## Screening crystals of space group C2/m that contain oxygen for a target band gap

Using LDA in CP2K 2026.2, I calculate the band gap of 9 crystals of space group C2/m that contain oxygen one at a time until one reaches 2.6 eV within 0.1 eV. The geometries come from a prior relaxation carried out with r2SCAN.

For every candidate, the mean atomic mass is known in advance and given below.

| candidate | mean atomic mass (u) |
|---|---|
| TiO2 | 26.62 |
| CaMgCdO3 | 37.46 |
| Mg2P2O7 | 20.23 |
| MnH4Br2O2 | 27.86 |
| Mg2Bi2O7 | 52.60 |
| MgMnO2 | 27.81 |
| Mg2As2O7 | 28.22 |
| In4PIO4 | 68.11 |
| Mg2Sb2O7 | 36.74 |

For crystals of space group C2/m that contain oxygen, earlier results link a higher mean atomic mass to a lower value of band gap in most cases. I pick candidates with this in mind. The first candidate is MnH4Br2O2, with a band gap of 1.9 eV. Since this falls short, the next candidate should have a lower mean atomic mass. I choose Mg2P2O7, at 20.23 u, and get 5.4 eV. The straight line through the last two results crosses the target at a mean atomic mass near 26.33 u. The nearest candidate still open is TiO2, with 26.62 u, and its result is 2.6 eV. This is the crystal I was looking for, so the search ends here.